We look for a crystal among 11 crystals of space group R-3m whose elastic constant C12 is 211 GPa, within 6 GPa. The elastic constant C12 is calculated with MACE-MPA-0, using MACE, for one candidate after the other.

For each candidate we already have the mean nearest-neighbour distance from previous calculations:

```json
[
  {"candidate": "MnCoS2", "mean nearest-neighbour distance (Å)": 2.4248},
  {"candidate": "Bi", "mean nearest-neighbour distance (Å)": 3.0914},
  {"candidate": "Hf5B4N", "mean nearest-neighbour distance (Å)": 2.3856},
  {"candidate": "Zr2V3N5", "mean nearest-neighbour distance (Å)": 2.1368},
  {"candidate": "SnPbCl4", "mean nearest-neighbour distance (Å)": 3.0291},
  {"candidate": "Sc3NO3", "mean nearest-neighbour distance (Å)": 2.0699},
  {"candidate": "AuPO2", "mean nearest-neighbour distance (Å)": 2.0851},
  {"candidate": "InFe2Co4Si", "mean nearest-neighbour distance (Å)": 2.3755},
  {"candidate": "TiNbAl3Co3", "mean nearest-neighbour distance (Å)": 2.6436},
  {"candidate": "V4MoN5", "mean nearest-neighbour distance (Å)": 2.0463},
  {"candidate": "AgAuPdBi", "mean nearest-neighbour distance (Å)": 2.9394}
]
```

Earlier results for crystals of space group R-3m show that those with a larger mean nearest-neighbour distance mostly have a lower elastic constant C12. We use this to guide the choice of the next candidate. A first calculation for SnPbCl4 gives 29 GPa. That is too low. Moving to a smaller mean nearest-neighbour distance, we take V4MoN5, whose mean nearest-neighbour distance is 2.0463 Å. Its result is 207 GPa. With a result this close to 211 GPa, this crystal is the answer, found after two runs.